**Screening crystals that contain palladium by maximum zone-centre phonon frequency without LO shift**

I look for a maximum zone-centre phonon frequency without LO shift of 384.00 cm⁻¹, within 7.00 cm⁻¹, among 13 crystals that contain palladium. The calculations are done with HSE06 in the unnamed code, one crystal at a time. The table below lists the mean atomic mass of each candidate, which is already known.

| candidate | structure | mean atomic mass (u) |
|---|---|---|
| In4AuPd | P4/mmm | 127 |
| InPd2Sn | P4/mmm | 112 |
| NiPd3Si8 | Pm-3m | 50 |
| Zr3Al3Cu2Pd | P-62m | 65 |
| AuPd2Sn | P4/mmm | 132 |
| In2Pd | antifluorite | 112 |
| TiPd | Pmma | 77 |
| TiPd7 | Fm-3m | 99 |
| PdSnCl6 | R-3 | 55 |
| NiCuPd4Sn2 | Pmmm | 98 |
| Cu3Pd | I4/mmm | 74 |
| AuPdSn4 | P4/mmm | 130 |
| InNiCuPd | Pmmm | 86 |

Earlier results for crystals that contain palladium show that those with a higher mean atomic mass mostly have a lower maximum zone-centre phonon frequency without LO shift. I use this to guide my choice. For TiPd, the first candidate, I find 245.15 cm⁻¹. That is too low, so I turn to a crystal with a lower mean atomic mass: NiPd3Si8, at 50 u. It gives 381.33 cm⁻¹. That meets the target 384.00 cm⁻¹ within the tolerance, so the search ends with this crystal.